Out of 10 crystals of space group R-3m that contain nitrogen, we wanted the one whose elastic constant C12 is 71 GPa, give or take 4 GPa. Each candidate was calculated in turn with SevenNet-0, using SevenNet 0.13.0. From earlier calculations, the volume per atom of each candidate is already known:

| candidate | volume per atom (Å³) |
|---|---|
| Zr2SeN | 16.295 |
| YGa4N5 | 10.815 |
| MgGeN2 | 9.870 |
| YAl4N5 | 9.754 |
| Hf5CN4 | 11.854 |
| Zr2Ti2VN5 | 10.631 |
| In2TeN | 21.384 |
| Ge3Sn3N8 | 11.971 |
| RbTaN2 | 14.959 |
| Hf2AlN | 15.925 |

A helpful pattern from earlier work on crystals of space group R-3m that contain nitrogen is that those with a larger volume per atom mostly have a lower elastic constant C12. We can use that to decide which candidate to try. I started with MgGeN2, which gives 136 GPa. The value is too high. Going to a larger volume per atom leads to Hf2AlN at 15.925 Å³, which gives 112 GPa. Too high, so the next choice is a crystal whose volume per atom is larger. That is In2TeN, at 21.384 Å³, and it comes out at 69 GPa. That is close enough to 71 GPa, so the search stops with this crystal.